We search 13 crystals of space group F-43m for a mean nearest-neighbour distance of 2.600 Å, within 0.030 Å. Candidates are calculated one by one with PET-OMat-S in UPET.

As a guide, here is the known mean atomic mass of every candidate.

| candidate | mean atomic mass (u) |
|---|---|
| LiLu4InS8 | 77.0 |
| AlFeNiPt | 84.2 |
| In2AuBi | 158.9 |
| LiMgAuPd | 83.7 |
| YTiFe4 | 60.0 |
| NaLaTaFeO6 | 49.5 |
| CoNi2Cu | 60.0 |
| SrCaTiFeO6 | 32.7 |
| Ni4SiGeO8 | 33.1 |
| MnNiAgGe | 73.5 |
| BaSrMgTeO6 | 47.3 |
| Mn2CoSi | 49.2 |
| Ta4FeS8 | 79.7 |

Among crystals of space group F-43m, those with a higher mean atomic mass mostly have a larger mean nearest-neighbour distance, according to earlier results. The search follows this.

1. The first candidate is In2AuBi. Its mean nearest-neighbour distance comes out as 3.242 Å.
2. Since the value is too high, the next candidate has a lower mean atomic mass. That is AlFeNiPt, with 84.2 u. Its result is 2.582 Å.

This is the crystal we looked for.